How to pick, from crystals that contain titanium, a crystal with a chosen density of states near the Fermi level

Here we search 9 crystals that contain titanium for one with a density of states near the Fermi level of 0.13 states/eV per atom, with a tolerance of 0.01 states/eV per atom. Each step is an r2SCAN calculation in the unnamed code for a single candidate. Before we start, it helps to look at the mean nearest-neighbour distance of each candidate, which is known from earlier calculations.

| candidate | mean nearest-neighbour distance (Å) |
|---|---|
| TiTaAl4 (Amm2) | 2.7163 |
| TiVIrMo (F-43m) | 2.6559 |
| HfTiSi4 (F222) | 2.5796 |
| Ti2WSi2 (P4/mbm) | 2.4665 |
| YTiGa (P4/nmm) | 2.8447 |
| TiO (P-62m) | 2.0078 |
| Ti4CN3 (I4/mmm) | 2.1069 |
| ZrTiC2 (I4_1/amd) | 2.2216 |
| TiSi2 (Fddd) | 2.5277 |

Earlier results for crystals that contain titanium show that those with a larger mean nearest-neighbour distance mostly have a higher density of states near the Fermi level. We can use this to guide our choice.

The first candidate is TiVIrMo, and its density of states near the Fermi level comes out as 0.31 states/eV per atom. To bring the value down toward the target, we try Ti2WSi2, with a smaller mean nearest-neighbour distance of 2.4665 Å. The result is 0.37 states/eV per atom. With Ti2WSi2, the search moved away from the target despite the rule of thumb. The mean nearest-neighbour distance does not decide everything, and we continue. To bring the value down toward the target, we try ZrTiC2, with a smaller mean nearest-neighbour distance of 2.2216 Å. The result is 0.13 states/eV per atom. This is within the tolerance of the target, so this crystal is the one we were looking for.